# Crystals that contain zirconium with a prescribed maximum zone-centre phonon frequency without LO shift

Calculations with SevenNet-0 in SevenNet 0.13.0, one candidate at a time, are to find which of 11 crystals that contain zirconium has a maximum zone-centre phonon frequency without LO shift of 385 cm⁻¹ within 10 cm⁻¹. The volume per atom of each candidate, known from earlier calculations, is listed below.

| candidate | structure | volume per atom (Å³) |
|---|---|---|
| ZrHf2CN2 | I4mm | 12.2 |
| NaLaZr2O6 | Amm2 | 14.6 |
| Zr3Tl | Pm-3n | 23.0 |
| ZrRuPb2O6 | P4/mmm | 13.9 |
| ZrHfTi2Si4 | Pm | 16.3 |
| SrZrAl2O6 | I-42m | 10.4 |
| ZrNbSi2O8 | I-4m2 | 11.1 |
| BaSrZrNbO6 | Pmmm | 14.5 |
| LaZrFe4Si4 | C2/m | 14.9 |
| Zr6CN5 | C2/m | 12.4 |
| ZrHfPb2O6 | P4mm | 14.9 |

In crystals that contain zirconium, as earlier results show, the maximum zone-centre phonon frequency without LO shift mostly falls as the volume per atom rises, being lower where the volume per atom is larger, and the choice follows this. Starting with Zr6CN5, the result is 539 cm⁻¹. Since the result lies above the target, the next candidate should have a larger volume per atom. The choice is ZrHfPb2O6 (14.9 Å³), giving 751 cm⁻¹. For ZrHfPb2O6, the result departs from the target despite the rule of thumb. The volume per atom is evidently not the only factor, and the search proceeds. Since the result lies above the target, the next candidate should have a larger volume per atom. The choice is Zr3Tl (23.0 Å³), giving 172 cm⁻¹. Since the result is too low, ZrHfTi2Si4 is taken next, with its smaller volume per atom of 16.3 Å³. It gives 380 cm⁻¹. This crystal matches the target, and the search ends here.